A crystal with a maximum zone-centre phonon frequency without LO shift of 477.5 cm⁻¹, within 20.0 cm⁻¹, was sought among 8 crystals that contain germanium. The maximum zone-centre phonon frequency without LO shift was calculated for one candidate after another with MACE-MPA-0 in MACE 0.3.16. Known values of the mean atomic mass for all candidates are listed below.

```
candidate     structure  mean atomic mass (u)
Ge4SnC             P2_1                    70
Si6Ge5Sn           P3m1                    54
Ta2Mo2Si5Ge3       Amm2                    76
Ge2SnC              R3m                    69
Hf2SiGeO8          Cmm2                    49
SrGeCO             P3m1                    47
NbWSi3Ge           Amm2                    72
MgSi2GeN4           I-4                    26
```

For crystals that contain germanium, a higher mean atomic mass has been found in earlier results to go mostly with a lower maximum zone-centre phonon frequency without LO shift. The choice was guided by this. The first calculation was done for Hf2SiGeO8 and gave a maximum zone-centre phonon frequency without LO shift of 829.2 cm⁻¹. To bring the result down, NbWSi3Ge was taken next, as its mean atomic mass of 72 u is higher. It gave 369.9 cm⁻¹. The last two results, joined by a straight line, reach the target at a mean atomic mass of about 67 u. The candidate nearest to this, Ge2SnC (69 u), gave 536.3 cm⁻¹. Too high a result was obtained, and the next candidate, Ge4SnC, was picked for its higher mean atomic mass of 70 u. Its result is 471.5 cm⁻¹. This crystal is therefore the one that was looked for, and the search was ended there.